### Selecting from crystals of two elements by longitudinal speed of sound

Which of the 10 crystals of two elements reaches a longitudinal speed of sound of 6.36 km/s, within 0.10 km/s? To answer this, MACE-MPA-0 calculations in MACE are run for one candidate at a time.

Each candidate's mean nearest-neighbour distance, known from earlier calculations, appears in the following table.

```json
[
  {"candidate": "TaMo (Cmmm)", "mean nearest-neighbour distance (Å)": 2.7469},
  {"candidate": "Si7Sn (P-43m)", "mean nearest-neighbour distance (Å)": 2.4173},
  {"candidate": "InTe (rock salt)", "mean nearest-neighbour distance (Å)": 3.1480},
  {"candidate": "ZrC (rock salt)", "mean nearest-neighbour distance (Å)": 2.3646},
  {"candidate": "GdS (rock salt)", "mean nearest-neighbour distance (Å)": 2.8100},
  {"candidate": "Si3Sb4 (Fd-3m)", "mean nearest-neighbour distance (Å)": 2.6690},
  {"candidate": "Ge11Sn (P3m1)", "mean nearest-neighbour distance (Å)": 2.4870},
  {"candidate": "Co4Ni3 (I4/mmm)", "mean nearest-neighbour distance (Å)": 2.4774},
  {"candidate": "Mn2Fe3 (Fmmm)", "mean nearest-neighbour distance (Å)": 2.4297},
  {"candidate": "NbRh3 (Cu3Au type)", "mean nearest-neighbour distance (Å)": 2.7655}
]
```

Earlier results for crystals of two elements show that those with a larger mean nearest-neighbour distance mostly have a lower longitudinal speed of sound, and this guides the choice.

Starting with GdS, the calculation gives 4.44 km/s. With the result too low, Co4Ni3 is chosen for its smaller mean nearest-neighbour distance of 2.4774 Å. It yields 6.34 km/s. That value lies close enough to 6.36 km/s, and this crystal ends the search after two runs.